The question is which of 8 crystals of space group Cm that contain sulfur reaches a shear modulus of 17.19 GPa within 1.00 GPa. Each candidate gets its own MACE-MPA-0+D3(BJ) calculation in MACE. From earlier calculations I already have the mean nearest-neighbour distance for every candidate, listed below.

```
candidate      mean nearest-neighbour distance (Å)
Sn3Se5S                                       2.67
Cd4Te2SeS                                     2.65
In3Sb3Te4SeS4                                 2.75
WSeS                                          2.46
Ga2In2Te2SeS                                  2.55
W3SeS5                                        2.42
BiSb3S6                                       2.69
Al8Se7S                                       2.42
```

For crystals of space group Cm that contain sulfur, earlier results suggest that the shear modulus is mostly lower when the mean nearest-neighbour distance is larger. I pick the next candidate with this in mind.

1. Starting with Al8Se7S, I obtain a shear modulus of 18.58 GPa.
2. Too high, so I move to a larger mean nearest-neighbour distance and pick WSeS (2.46 Å). The result is 40.66 GPa.
3. The result for WSeS moved away from the target, against the rule of thumb, so the mean nearest-neighbour distance is not all that counts. I continue the search. To bring the value down I go to a larger mean nearest-neighbour distance: BiSb3S6 at 2.69 Å gives 14.79 GPa.
4. Drawing a straight line through the two most recent results, the target corresponds to a mean nearest-neighbour distance of roughly 2.67 Å. Of the candidates left, Sn3Se5S (2.67 Å) is nearest, and its result is 17.38 GPa.

This is the crystal I was looking for.